## Searching crystals of four elements for a wanted shear modulus

The task is to find a crystal with a shear modulus of 66.4 GPa among 10 crystals of four elements. A result within 2.0 GPa counts. We run MACE-MPA-0 in MACE, one candidate at a time. From earlier calculations, we have the following values of volume per atom.

| candidate | structure | volume per atom (Å³) |
|---|---|---|
| Ge3Sn2Te4Se | R3m | 29.5 |
| Al2GaInS6 | Cm | 20.7 |
| Ga3In5Sb4P4 | Pm | 28.8 |
| CrNiPdPt | P2/m | 14.1 |
| AlCoCuRh | F-43m | 12.6 |
| MnFe4Ni3Pt2 | Pm | 12.8 |
| TiIr2RuO8 | Pmmm | 11.0 |
| Al3CoNiCu | Pm | 12.2 |
| Sc2Al4FeGe2 | I4/mmm | 17.2 |
| Ba2LaNbO6 | C2/m | 16.7 |

Among crystals of four elements, a larger volume per atom mostly goes with a lower shear modulus. This guides our choice.

We begin with Ba2LaNbO6. Its calculated shear modulus is 43.3 GPa.

With the result below the target, the search moved to TiIr2RuO8, whose volume per atom is smaller at 11.0 Å³, and obtained 65.1 GPa.

This crystal meets the target, 66.4 GPa, and we stop after two runs.